Selecting among crystals that contain hafnium by minimum direct gap

This section looks for one among 11 crystals that contain hafnium with a minimum direct gap of 1.106 eV, within 0.100 eV. Candidates are calculated one at a time with rev-vdW-DF2 in CP2K 2026.2. For each candidate, the volume per atom is already known from earlier calculations. The following table gives these values.

| candidate | structure | volume per atom (Å³) |
|---|---|---|
| HfTiN2Cl2 | P2_1/m | 18.0 |
| Hf3GeO8 | Cmmm | 11.7 |
| HfSn3S8 | P-3m1 | 23.0 |
| HfO2 | P4_2/mnm | 12.3 |
| Hf5Se7S3 | Cm | 23.9 |
| SrHfO3 | cubic perovskite | 13.9 |
| HfSi5N8 | I-4 | 10.6 |
| HfF4 | P2/c | 11.8 |
| ZrHf3S8 | C2/m | 21.6 |
| HfSn2S6 | C2/m | 23.0 |
| HfPbSO2 | P4/mmm | 17.4 |

The choice is guided by earlier results. For crystals that contain hafnium, those with a larger volume per atom mostly show a smaller minimum direct gap.

First, ZrHf3S8 is calculated. The result is 0.878 eV.

This falls short of the target. The next crystal, HfTiN2Cl2, has a smaller volume per atom of 18.0 Å³. Its result is 1.154 eV.

This is the crystal that was looked for. The search ends here.